# Search over biaxial strain in its plane for a chosen film height of CrMoGe2Te6 (single layer)

Question: at which biaxial strain in its plane does the film height of CrMoGe2Te6 (single layer) reach 3.453 Å, within 0.009 Å? I answer it with PBE calculations in Quantum ESPRESSO. The settings available to me are -2, -1, 0, +1 and +2 %, and no others.

At -1 % the first run gives 3.539 Å. That is too high, and one run does not tell me which way to move, so I try 0 % next. It gives 3.495 Å. A straight line through the last two runs reaches the target at about +1.0 %. The nearest available setting is +1 %, which gives 3.453 Å. Close enough to 3.453 Å. I stop the search after three runs.